### Searching crystals of space group Fm-3m that contain oxygen for a target effective hole mass

The question is which of 9 crystals of space group Fm-3m that contain oxygen has an effective hole mass of 0.54 mₑ. A tolerance of 0.04 mₑ is allowed. Each candidate is calculated one at a time with mBJ in VASP. Before these calculations, the structures had been relaxed with r2SCAN. Earlier calculations give the minimum direct gap of each candidate. The table lists these values.

```
candidate  minimum direct gap (eV)
WPb3O6                       1.315
Ca2ZrHfO6                    4.624
Sr2TaInO6                    5.590
TiSnPb2O6                    3.333
ZrSnPb2O6                    3.696
Ca2TiSnO6                    4.155
ZrHfPb2O6                    3.565
Sr2ZrHfO6                    4.715
ZrTiPb2O6                    3.222
```

The choice rests on earlier results for crystals of space group Fm-3m that contain oxygen. There, a larger minimum direct gap mostly comes with a larger effective hole mass.

1. The first candidate is WPb3O6. Its effective hole mass comes out as 0.33 mₑ.
2. Too low. The next candidate needs a larger minimum direct gap. We take ZrTiPb2O6, at 3.222 eV. The result is 0.56 mₑ.

That is the crystal we wanted. The search took two runs.